At which strain along [100] under uniaxial stress does the minimum optical phonon frequency of Si3SnO8 (Cmmm) reach 172.68 cm⁻¹, within 0.60 cm⁻¹? We answer this with PBEsol calculations in VASP. Settings available for runs: -1.2, 0, +1.2 and +2.4 %. Intermediate values are not covered.

A first run at 0 % yields 176.93 cm⁻¹. Too high, but one run alone gives no direction. A second run at +1.2 % gives 180.81 cm⁻¹.

A straight line through the two latest runs hits the target near -1.3 %, so the next run is at -1.2 %. It gives 172.48 cm⁻¹. This meets the target of 172.68 cm⁻¹ within tolerance, and the search ends after three runs in total.